Our task is to find, among 11 crystals of space group Cm, a crystal with a mean nearest-neighbour distance of 2.6323 Å, within 0.0300 Å. Each candidate is calculated in turn with r2SCAN, using VASP. We already know the mean atomic mass of all the candidates, and it is given in the following table.

<table>
<tr><th>candidate</th><th>mean atomic mass (u)</th></tr>
<tr><td>Zn2Cd3HgSe6</td><td>95.2</td></tr>
<tr><td>Al3Sb2As</td><td>66.6</td></tr>
<tr><td>Ge3Sn2</td><td>91.1</td></tr>
<tr><td>Bi3AsTe5Se</td><td>141.9</td></tr>
<tr><td>Hf2Ti4C3N3</td><td>52.2</td></tr>
<tr><td>Mg3CdS4</td><td>39.2</td></tr>
<tr><td>Mg2SiGeO6</td><td>24.5</td></tr>
<tr><td>Al2AsP</td><td>40.0</td></tr>
<tr><td>ZrCu</td><td>77.4</td></tr>
<tr><td>Al2GaIn3N6</td><td>46.0</td></tr>
<tr><td>MgTiSe3</td><td>61.8</td></tr>
</table>

Since earlier results for crystals of space group Cm mostly pair a higher mean atomic mass with a larger mean nearest-neighbour distance, we can use the mean atomic mass to steer the search among these candidates.

Beginning with Al2AsP, we find a mean nearest-neighbour distance of 2.3914 Å. Since the value is too low, the search turns to a higher mean atomic mass, choosing Al3Sb2As (66.6 u). It gives 2.5511 Å. A linear estimate from the last two results places the target near a mean atomic mass of 80.1 u. Among those left, ZrCu comes closest with 77.4 u, and the calculation gives 2.6310 Å. The result lies close enough to the target of 2.6323 Å, and this crystal is therefore the one sought.